Here I determine, with PET-OMat-S calculations in UPET, the biaxial strain in the (11-20) plane at which Al4GaAs5 (R3m) has a strain normal to the plane of 0.3 % within 0.1 %. The available settings are -1, -0.5, +0.5 and +1 %, and I have no runs between them.

I start at -1 %, which gives 0.6 %. Because a crystal that is stretched in a plane usually gets thinner across it and the current value is too high, the next setting to try is -0.5 %. It gives 0.3 %. That is close enough to the target of 0.3 %, and the search ends here.